Here is how I searched 13 crystals of space group R3m for a maximum zone-centre phonon frequency without LO shift of 274.70 cm⁻¹, within 20.00 cm⁻¹. The runs used PET-OMat-S in UPET, one candidate at a time.

These are the known mean atomic masses of the candidates:

```
candidate   mean atomic mass (u)
AlGa4P5                       46
VAlC2                         25
Cs2Ba3Sr3                    118
LiZrS2                        41
Ga4Sb2PN                      71
In4Sb2AsP                    101
BeCd4Te4Se                   105
KLaTeS                        84
Lu3AsSe3                     120
Al2B3As5                      46
YGaN2                         47
Co3Ni3Pt                      78
Al2In2BN5                     36
```

Earlier results for crystals of space group R3m show that those with a higher mean atomic mass mostly have a lower maximum zone-centre phonon frequency without LO shift. I used that to pick the next candidate. First up was KLaTeS. The result was 196.81 cm⁻¹. That falls short. A crystal with a lower mean atomic mass should help, so I ran Co3Ni3Pt, whose mean atomic mass is 78 u. It gave 275.09 cm⁻¹. This one fits, so I stopped here.